The aim is to find which of 9 crystals that contain lead has an effective hole mass of 0.50 mₑ, to within 0.03 mₑ. The effective hole mass is calculated with PBE in the unnamed plane-wave code, one candidate at a time.

For each candidate, the minimum direct gap is already known from previous calculations and is tabulated below.

```
candidate             structure  minimum direct gap (eV)
CdPbS2                     P3m1                      1.9
PbTiO3         cubic perovskite                      1.7
Cs2TlPb3I9                P-3m1                      1.5
ZrTi2Pb3O9                 Cmm2                      2.9
TaNbAl2Pb4O12            I4/mmm                      1.2
MgPb4Te2Se3                 R3m                      0.7
SrPb2Cl6                 I4/mmm                      2.0
Hf2SnPbO6                  Amm2                      2.5
CsPbBr3        cubic perovskite                      1.8
```

Earlier results for crystals that contain lead show that those with a larger minimum direct gap mostly have a larger effective hole mass. This trend, which holds for crystals that contain lead, guides the choice of candidates.

1. For SrPb2Cl6, the first candidate, the effective hole mass comes out at 2.58 mₑ.
2. Too high, so the search moves to a smaller minimum direct gap. MgPb4Te2Se3, at 0.7 eV, yields 0.17 mₑ.
3. Too low, so the search moves to a larger minimum direct gap. TaNbAl2Pb4O12, at 1.2 eV, yields 0.49 mₑ.

This crystal matches the target within the tolerance and is the one sought.